Which of 13 crystals that contain germanium has a band gap of 1.698 eV, to within 0.100 eV? The band gap is calculated with SCAN in VASP, one candidate at a time. It should be borne in mind that the atomic positions and cell shapes come from a prior relaxation with PBEsol.

Each candidate's mean atomic mass is available in advance, and the values are set out below.

```
candidate           mean atomic mass (u)
Si3GeC4 (R3m)                       25.6
GePb2Se3 (P-3m1)                   120.7
SiGePb2O8 (Pm)                      53.6
Ge3N2O3 (Cmc2_1)                    36.7
BaAlGeH (P3m1)                      59.5
Mg2SiGeO6 (Cm)                      24.5
V4Co4SiGe3 (P-43m)                  57.1
GeSnO4 (P6_3)                       42.6
MnCo2Ge (Heusler)                   61.4
NiAuPdGe (P3m1)                    108.7
GePb2C3 (C2/m)                      87.2
Si2Ge3Sn3 (P3m1)                    78.8
GeSn6C (Pm)                         99.6
```

For crystals that contain germanium, earlier results indicate that the band gap is mostly smaller where the mean atomic mass is higher. We let this steer the search.

We begin with Mg2SiGeO6, and its band gap is found to be 4.052 eV.

To bring the value down, we move to Si2Ge3Sn3, whose mean atomic mass of 78.8 u is higher. Its result is 0.000 eV.

From a linear estimate, a mean atomic mass of about 56.0 u should hit the target. Of the remaining crystals, V4Co4SiGe3 is closest at 57.1 u, and its result is 0.899 eV.

The straight line through the last pair of results reaches the target at a mean atomic mass of about 37.8 u. We therefore take Ge3N2O3, whose mean atomic mass is 36.7 u, and find 1.735 eV.

With this result we have found the crystal sought, and the search ends.